Search among crystals that contain zinc for a target formation energy

Among 11 crystals that contain zinc, a crystal is sought whose formation energy is -1.2949 eV/atom, within 0.0400 eV/atom. Each candidate is calculated in turn with rev-vdW-DF2, using VASP.

The volume per atom of every candidate is known from previous calculations and is tabulated as follows.

<table>
<tr><th>candidate</th><th>structure</th><th>volume per atom (Å³)</th></tr>
<tr><td>MnZnPBr</td><td>R3m</td><td>20.5</td></tr>
<tr><td>ZnSn3O4</td><td>Cm</td><td>16.6</td></tr>
<tr><td>ZnPbO2</td><td>Pmma</td><td>18.2</td></tr>
<tr><td>ZnSnTe2</td><td>R3m</td><td>33.1</td></tr>
<tr><td>ZnGeO2</td><td>Pmma</td><td>15.5</td></tr>
<tr><td>ZnGe2SnO5</td><td>P3m1</td><td>14.9</td></tr>
<tr><td>Zn3CS</td><td>R32</td><td>16.0</td></tr>
<tr><td>ZnGe2O3</td><td>P4mm</td><td>14.9</td></tr>
<tr><td>ZnGe2O3</td><td>P4/nmm</td><td>14.8</td></tr>
<tr><td>ZnSnPbS3</td><td>P3m1</td><td>22.9</td></tr>
<tr><td>Zn2SeS</td><td>P3m1</td><td>23.8</td></tr>
</table>

Within crystals that contain zinc, earlier data show that crystals with a larger volume per atom mostly also have a higher formation energy. This is used to direct the search. First, ZnPbO2 is calculated, giving -1.1912 eV/atom. The result exceeds the target, so the search turns to a smaller volume per atom. With ZnSn3O4, whose volume per atom is 16.6 Å³, the value is -1.2796 eV/atom. This lies within the tolerance of the target, and the crystal is the one looked for. The search ends after two runs.